Ba2TiSnO6 (Pmm2): finding the biaxial strain in the (001) plane for a given mean nearest-neighbour distance

For Ba2TiSnO6 (Pmm2), which biaxial strain in the (001) plane gives a mean nearest-neighbour distance of 2.1528 Å, within 0.0010 Å? Each run is a PBE calculation in the unnamed plane-wave code. The set of possible settings is fixed. It consists of -1.5, -0.75, 0, +0.75 and +1.5 %.

At 0 %, the first run gives 2.1469 Å.

Because stretching a crystal usually moves its atoms apart and the current value is too low, the next setting to try is +1.5 %. This yields 2.1575 Å.

From the last two runs, a straight line puts the target at about +0.83 %. At +0.75 % the value is 2.1532 Å.

The target was 2.1528 Å. This result is within the tolerance, so the search ends.